12 crystals that contain silicon are candidates. Target effective hole mass: 1.770 mₑ, within 0.060 mₑ. Each is calculated in turn with r2SCAN in VASP 6.6.1. The input structures are PBEsol relaxed structures. The minimum direct gap of each candidate is known from earlier calculations.

```
candidate              minimum direct gap (eV)
Ti3Si3N8 (P-6)                             2.5
SiO2 (P4_12_12)                            6.2
Si3Ge3SnC (Cm)                             0.4
SnSiO4 (I4_1md)                            3.2
Si7Ge5 (Pmm2)                              0.7
Si3Ge7 (R3m)                               0.9
Li4Ti2SiSnO10 (P-4m2)                      4.1
ZnSiBi2O6 (R3)                             3.5
SiGeP2O (Cc)                               1.5
TiSiC2 (R3m)                               1.7
Li4Ti2SiGeO10 (P-4m2)                      4.3
Si2GeSnO8 (Cmm2)                           3.2
```

Among crystals that contain silicon, a larger minimum direct gap has mostly gone with a larger effective hole mass in earlier results. The choice follows this.

Beginning with TiSiC2, the result is 1.368 mₑ.

That is too low, so the next candidate has a larger minimum direct gap: Ti3Si3N8, with 2.5 eV. It gives 1.765 mₑ.

It is within tolerance, so this is the crystal sought.